Among 13 crystals that contain tungsten, we search for one with a maximum zone-centre phonon frequency without LO shift of 934 cm⁻¹, within 20 cm⁻¹. Candidates are calculated one at a time with PET-OMat-S in UPET 0.3.1. Known values of the mean atomic mass for the candidates:

```
candidate    structure  mean atomic mass (u)
TiCrWN3           P3m1                  54.3
W2MoO9            Cmmm                  50.6
Hf2TiWO8          Cmm2                  59.7
NbAl6W          P4/mmm                  54.8
Nb3W2Mo2          Fmm2                 119.8
GaCuW2O8            P2                  52.4
CoPdPtW           Pmmm                 136.1
HfWSi4            Amm2                  79.1
Ta2Nb2CrWN6        P-6                  72.3
WMoN2             Pmm2                  77.0
ZrWSe8            P422                  90.7
CrW7              C2/m                 167.4
TaAlW2Mo4         R-3m                 119.9
```

For crystals that contain tungsten, earlier results show that a higher mean atomic mass mostly goes with a lower maximum zone-centre phonon frequency without LO shift, and the choice of candidates follows this. The search begins with Ta2Nb2CrWN6, at 667 cm⁻¹. The value is below the target. A candidate with a lower mean atomic mass, GaCuW2O8 at 52.4 u, gives 817 cm⁻¹. Since the value falls short of the target, W2MoO9 follows, with a lower mean atomic mass (50.6 u) and a result of 935 cm⁻¹. The result meets the target of 934 cm⁻¹ within tolerance, and the search ends with this crystal after three runs.